The pressure that gives VMoN2 (P4/mmm) a chosen lattice parameter c

For VMoN2 (P4/mmm), the lattice parameter c depends on pressure. The aim is a value of 4.129 Å, within 0.004 Å. The calculations are done with PBEsol in GPAW. The settings at which a calculation may be performed are restricted to 0, 5, 10, 15 and 20 GPa.

The first result is 4.144 Å. It comes from the run at 15 GPa. So far the result was too high. It is known that pressure usually shortens the lattice parameters. That pointed to 20 GPa as the next setting. The run gave 4.128 Å.

This is within the tolerance. The search ends here. The runs can be interpolated. They place the exact value of 4.129 Å near 19.69 GPa.